At which share of Ta replaced by Nb does the formation energy of TaGe2 (P6_222) reach −0.3585 eV/atom, within 0.0060 eV/atom? We answer this with calculations using PBEsol in VASP 6.6.1. The available settings are 0, 33.3, 66.7 and 100 %, and runs can only be done at these values.

We start at 0 % and get −0.3148 eV/atom.
Here is what we know so far: the first run used the end of the range, and its value is too high. The remaining settings all lie on one side of it. Trying 33.3 % next, we get −0.3591 eV/atom.
That is close enough to the target of −0.3585 eV/atom, so the search stops here after two runs.
An interpolation between the runs puts the exact value of −0.3585 eV/atom at about 32.8 %.